### A crystal with the wanted effective electron mass among crystals of three elements

You want to know which of 15 crystals of three elements comes to an effective electron mass of 0.409 mₑ, give or take 0.020 mₑ. I work through them one at a time with LDA in VASP.

The band gap of each candidate is known from earlier calculations and appears in the table below.

<table>
<tr><th>candidate</th><th>band gap (eV)</th></tr>
<tr><td>In4AsP3 (Pmm2)</td><td>0.31</td></tr>
<tr><td>SbPO5 (C2/c)</td><td>3.01</td></tr>
<tr><td>BiSeBr (Pnma)</td><td>1.36</td></tr>
<tr><td>Si3SnO8 (R3m)</td><td>3.23</td></tr>
<tr><td>GaInSe2 (P-3m1)</td><td>0.36</td></tr>
<tr><td>GaIn2P3 (Cm)</td><td>0.72</td></tr>
<tr><td>Al5InN6 (P4/mmm)</td><td>2.25</td></tr>
<tr><td>MgZn3O4 (P3m1)</td><td>1.21</td></tr>
<tr><td>B6Sb5As (P3m1)</td><td>0.66</td></tr>
<tr><td>K2PtSe2 (Immm)</td><td>0.84</td></tr>
<tr><td>Mo2SeS3 (P3m1)</td><td>0.65</td></tr>
<tr><td>LiAgCl2 (I4_1/amd)</td><td>1.38</td></tr>
<tr><td>KGe3P3 (Pmc2_1)</td><td>0.93</td></tr>
<tr><td>ScGa3O6 (R3)</td><td>3.57</td></tr>
<tr><td>NaLi2Sb (P6_3mc)</td><td>0.75</td></tr>
</table>

Among crystals of three elements, a larger band gap mostly goes with a larger effective electron mass, according to earlier results. That guides which candidate I try.

BiSeBr goes first, at 0.259 mₑ.

Since the result lies below the target, I pick Al5InN6, whose band gap is larger at 2.25 eV. It gives 0.406 mₑ.

It falls within the tolerance, so this crystal is the one, found after two runs.